Among 11 crystals that contain aluminium, the aim is one with an effective electron mass of 0.271 mₑ, give or take 0.020 mₑ. The effective electron mass is calculated with r2SCAN in the unnamed code for one candidate after another. As a starting point, here is the band gap of each candidate from earlier calculations.

| candidate | structure | band gap (eV) |
|---|---|---|
| Al2In3As5 | Imm2 | 0.9 |
| GaAlN2 | P-6m2 | 2.4 |
| AlGa2As2P | P3m1 | 1.6 |
| AlGaAg2O4 | P-3m1 | 1.3 |
| AlGaI6O18 | P3 | 4.0 |
| Zn2AlAgSO3 | Cm | 1.0 |
| Al2GaInSb4 | Pmm2 | 0.8 |
| TaAlPb2O6 | Fm-3m | 3.2 |
| AlGa2Ag3Se6 | C2 | 0.6 |
| YAl3Ga2N6 | Cm | 2.9 |
| ScAl2GaN4 | Pm | 3.7 |

A useful pattern holds for crystals that contain aluminium in earlier results: a larger band gap mostly comes with a larger effective electron mass. Starting with GaAlN2, the calculation gives 0.228 mₑ. To bring the value up, a crystal with a larger band gap is chosen: YAl3Ga2N6, at 2.9 eV. It gives 0.264 mₑ. This is the crystal the search was looking for, found after two runs.